Out of 10 films with (11-20) faces, the aim was to find one with an ionisation energy of 6.54 eV, allowing 0.09 eV. Candidates were calculated one after another with PBE in CP2K. The structures used here had first been relaxed with a different method, PBEsol.

The table below lists the band gap of each candidate, taken from earlier calculations.

```
candidate         crystal structure    film  band gap (eV)
Ga3Sb2As(11-20)                P3m1   4.2 Å            1.1
Al3As2P(11-20)                 P3m1   4.0 Å            2.1
CsBiF6(11-20)                   R-3  12.0 Å            3.0
MgSe(11-20)                wurtzite   8.4 Å            2.8
HfSiC2(11-20)                   R3m   9.8 Å            0.8
GaInSbP(11-20)                  R3m   6.4 Å            0.3
Zn5Te3Se2(11-20)                R3m   4.2 Å            2.4
MgGeN2(11-20)                  R-3m   7.4 Å            0.2
ScInSe3(11-20)             P6_3/mmc   8.6 Å            1.1
WSiC2(11-20)                   P3m1   7.7 Å            0.0
```

Earlier data on films with (11-20) faces showed a larger band gap mostly paired with a higher ionisation energy. The next candidate was chosen with this in mind.

The search started with ScInSe3(11-20). Its ionisation energy was 5.26 eV.

The value lay below the target, so the search moved to a larger band gap. For Zn5Te3Se2(11-20), with 2.4 eV, the calculation gave 5.44 eV.

Since the value was below the target, the search moved to a larger band gap with CsBiF6(11-20), at 3.0 eV, which gave 9.60 eV.

Treating the last two results as lying on a straight line suggested a band gap of about 2.6 eV, so MgSe(11-20), with 2.8 eV, was calculated next, yielding 6.59 eV.

The result was within the tolerance of the target, which identified this crystal as the one sought.